## Screening crystals of space group C2/m for density

Which of 10 crystals of space group C2/m has a density of 3.56 g/cm³, within 0.10 g/cm³? Candidates are calculated one after another with PBE+D3(BJ) in CP2K 2026.2.

Known values of mean atomic mass for all candidates are listed below.

```
candidate     mean atomic mass (u)
Al2O3                           20
Te                             128
CdCu2SnO4                       53
GeSn2Se6                        87
Bi2Sb2Te3Se3                   128
SbBr3                           90
In2Si2O7                        36
Cs3I2Br                        122
Bi4SbBrO4                      110
InSbSe3                         95
```

Earlier results for crystals of space group C2/m show that those with a higher mean atomic mass mostly have a higher density. This guides the choice among the candidates.

A first calculation, for SbBr3, yields 4.39 g/cm³. With the result too high, GeSn2Se6 is chosen for its lower mean atomic mass of 87 u. It returns 5.90 g/cm³. Contrary to the rule of thumb, GeSn2Se6 lands further from the target. Other factors besides mean atomic mass play a part. Since the result exceeds the target, In2Si2O7 follows, its mean atomic mass being lower at 36 u. The result is 4.88 g/cm³. Too high a value calls for a lower mean atomic mass. The candidate Al2O3, with 20 u, is calculated next and gives 3.58 g/cm³. With this result, the crystal sought has been found, and the search stops after four runs.